Electron affinity across films with (11-20) faces: searching for a target value

Out of 15 films with (11-20) faces, the goal is one with an electron affinity of 4.085 eV, within 0.100 eV. Candidates are calculated one after another with PBEsol in Quantum ESPRESSO. From earlier calculations we already know the band gap of each candidate:

| candidate | crystal structure | film | band gap (eV) |
|---|---|---|---|
| AlGaO3(11-20) | R3m | 9.2 Å | 2.3 |
| Ge2TeSe(11-20) | R3m | 6.1 Å | 0.5 |
| LiGaS2(11-20) | P3m1 | 3.8 Å | 3.1 |
| NaAlO2(11-20) | R-3m | 8.6 Å | 3.1 |
| Al3Ga2As5(11-20) | R3m | 4.0 Å | 1.7 |
| Ga5As4P(11-20) | R3m | 4.0 Å | 1.6 |
| Ge4SnTe2S3(11-20) | R3m | 8.1 Å | 0.7 |
| YScAl2N4(11-20) | R-3m | 7.8 Å | 0.8 |
| GaIn2N3(11-20) | P3m1 | 6.8 Å | 0.8 |
| B4PN3(11-20) | P3m1 | 4.0 Å | 0.1 |
| Na3LiS4(11-20) | P-6m2 | 10.8 Å | 1.1 |
| AlInAsP(11-20) | R3m | 8.1 Å | 1.2 |
| Ba2SO(11-20) | R-3m | 4.1 Å | 2.3 |
| GaAlAs2(11-20) | R3m | 10.0 Å | 0.6 |
| AlCuO2(11-20) | P6_3/mmc | 7.1 Å | 1.5 |

Earlier results for films with (11-20) faces show that those with a larger band gap mostly have a smaller electron affinity. That is a useful guide when choosing the next candidate.

The first candidate is B4PN3(11-20), and its electron affinity comes out at 4.947 eV.

That is too high, so the next candidate should have a larger band gap: YScAl2N4(11-20), with 0.8 eV. It gives 2.656 eV.

The linear estimate through the last two runs is a band gap near 0.4 eV. The best match left is Ge2TeSe(11-20), with 0.5 eV, giving 4.348 eV.

A straight line through the last two results puts the target at a band gap of about 0.5 eV. Of the remaining candidates, GaAlAs2(11-20) comes nearest (0.6 eV), and it gives 4.477 eV.

So GaAlAs2(11-20) didn't follow the trend. Its result is further off, and the band gap is evidently not all that counts. We are above the target, so I chose Ge4SnTe2S3(11-20), which has a larger band gap (0.7 eV). The calculation gives 4.071 eV.

So this crystal is the one, found after five runs.